# Matching a required minimum optical phonon frequency within a set of crystals of space group P3m1

The task is to find which of 10 crystals of space group P3m1 has a minimum optical phonon frequency of 55.51 cm⁻¹, within 2.00 cm⁻¹. The minimum optical phonon frequency is calculated with PBEsol in the unnamed plane-wave code, one candidate at a time. Previous calculations provide the volume per atom for all candidates. They are shown in the table that follows.

```
candidate   volume per atom (Å³)
ZnCd5Te6                   33.11
Ga8As7P                    22.30
Al5InSb6                   30.01
AuPdSiSb                   19.16
Al5InPN5                   12.55
Si7Ge5                     21.06
AlCuIr                     13.39
YGaP2                      25.14
Al2In4As5P                 25.84
Ta2VMoC2                   12.55
```

For crystals of space group P3m1, previous results indicate that the volume per atom and the minimum optical phonon frequency tend to move in opposite directions, those with a larger volume per atom mostly having a lower minimum optical phonon frequency. We use this to pick candidates.

The first candidate is Al5InSb6, whose minimum optical phonon frequency comes out as 26.85 cm⁻¹. The result lies below the target. We therefore turn to a crystal with a smaller volume per atom, namely Ga8As7P (22.30 Å³), and obtain 30.33 cm⁻¹. The value falls short, so we pick AlCuIr, whose volume per atom is smaller at 13.39 Å³. It yields 95.71 cm⁻¹. A straight line through the last two results puts the target at a volume per atom of about 18.87 Å³. Of the remaining candidates, AuPdSiSb comes nearest, at 19.16 Å³, and it gives 52.72 cm⁻¹. Taken as a whole, the search leads to a plain conclusion. According to both the results and the rule that steered the search, a crystal meeting the target of 55.51 cm⁻¹ would need a volume per atom between 13.39 Å³ and 19.16 Å³. None of the remaining candidates has a volume per atom in that range, so no further run followed the four runs already made. Of the crystals computed, AuPdSiSb came closest, with 52.72 cm⁻¹.